## Finding the thickness of a film with (001) faces that gives SiO2 (rutile) the electron affinity we want

The question here is simple: which thickness of a film with (001) faces gives SiO2 (rutile) an electron affinity of 4.490 eV, to within 0.040 eV? We answer it step by step with r2SCAN calculations in VASP. We are limited to a fixed set of settings here, namely 4, 6.7, 9.4 and 12.1 Å, so no other values can be chosen.

Our first calculation is at 9.4 Å. The result is 3.705 eV. Since the result is too low and one point tells us nothing about the direction, we add a run at 6.7 Å. This gives 3.946 eV.

The direction was right and the step too small, so we try 4 Å next. It gives 4.469 eV. This is within the tolerance, so the search ends here.